Here, 11 films with (110) faces are candidates. One of them should have an ionisation energy of 5.434 eV, within 0.100 eV. The candidates are calculated one by one with PBE, using CP2K. Relaxation of the structures was done beforehand, with r2SCAN.

Earlier calculations give the following values of band gap for the candidates.

```
candidate       crystal structure                     film  band gap (eV)
Ge(110)                   diamond         14.3 Å, H-capped           0.53
Li2VO2F(110)                 C2/m                    7.9 Å           0.50
RbBr(110)               rock salt                   14.9 Å           3.69
Si3Ge(110)                   Cmcm         19.0 Å, H-capped           0.86
LuPO4(110)               I4_1/amd                    4.8 Å           4.29
Al7Sb2As5(110)                  –  14 Å, Sb at the surface           0.39
YAuSn(110)           half-Heusler                    4.7 Å           0.40
InAgSe2(110)                I-42d                    8.6 Å           1.15
SiO2(110)                   I-42d                    5.3 Å           4.51
Ba2YTaO6(110)               Fm-3m                    6.0 Å           2.12
Li2SiO3(110)               Cmc2_1                   13.7 Å           4.54
```

It has been found for films with (110) faces that, where the band gap is larger, the ionisation energy is mostly higher as well. This guides the search. For Li2SiO3(110), taken first, an ionisation energy of 6.921 eV is found. The value is too high. The next candidate, Ba2YTaO6(110), has a smaller band gap (2.12 eV). For it, 4.978 eV is obtained. This is too low. So a crystal with a larger band gap is taken next: RbBr(110), with 3.69 eV. It gives 5.402 eV. The target of 5.434 eV is met by this crystal. The search stops here.